The density of YSc4N5 (Immm) should come to 4.693 g/cm³, give or take 0.010 g/cm³. We vary the biaxial strain in the (001) plane and compute the density with PBEsol in VASP. The available settings are -1.6, -0.8, 0, +0.8 and +1.6 %. No other settings can be run.

Starting at 0 % yields 4.754 g/cm³. So far the result is too high. We know that stretching a crystal usually lowers its density. This points to +1.6 %, which gives 4.640 g/cm³.

A straight line through the last two points gives about +0.86 %. The nearest available setting is +0.8 %. It yields 4.697 g/cm³. The value is close enough. The search ends after three runs.

The following table gives every run in sequence.

| strain (%) | density (g/cm³) |
|---|---|
| 0 | 4.754 |
| 1.6 | 4.640 |
| 0.8 | 4.697 |